Searching crystals that contain indium for a target band gap

The task is to find which of 10 crystals that contain indium has a band gap of 0.7 eV, within 0.1 eV. The band gap is computed with r2SCAN+D3(BJ)-ATM in the unnamed code, one candidate at a time. The structures used here were first relaxed with PBE+D3(BJ). The tabulated values were then calculated on those fixed structures.

We already have the mean atomic mass for all candidates, as listed here.

```json
[
  {"candidate": "GaInSe2", "structure": "Pm", "mean atomic mass (u)": 85.62},
  {"candidate": "InB3N4", "structure": "Imm2", "mean atomic mass (u)": 25.41},
  {"candidate": "In2Te3", "structure": "R-3m", "mean atomic mass (u)": 122.49},
  {"candidate": "InSbTe3", "structure": "C2/m", "mean atomic mass (u)": 123.88},
  {"candidate": "In2Te3", "structure": "C2/m", "mean atomic mass (u)": 122.49},
  {"candidate": "In2SeS", "structure": "Cm", "mean atomic mass (u)": 85.17},
  {"candidate": "In3TeSeS", "structure": "Cm", "mean atomic mass (u)": 97.18},
  {"candidate": "Al2GaIn9Te3Se9", "structure": "P31m", "mean atomic mass (u)": 93.78},
  {"candidate": "GaInSeS", "structure": "P3m1", "mean atomic mass (u)": 73.89},
  {"candidate": "InSbTeSe2", "structure": "R3m", "mean atomic mass (u)": 104.42}
]
```

In earlier results for crystals that contain indium, candidates with a higher mean atomic mass mostly showed a smaller band gap. That trend guides the selection here.

Run 1: GaInSe2, giving 0.9 eV. To bring the value down toward the target, we try a higher mean atomic mass. In3TeSeS, at 97.18 u, gives 0.7 eV. This crystal meets the target of 0.7 eV within the tolerance, so it is the one we were looking for, found after two runs.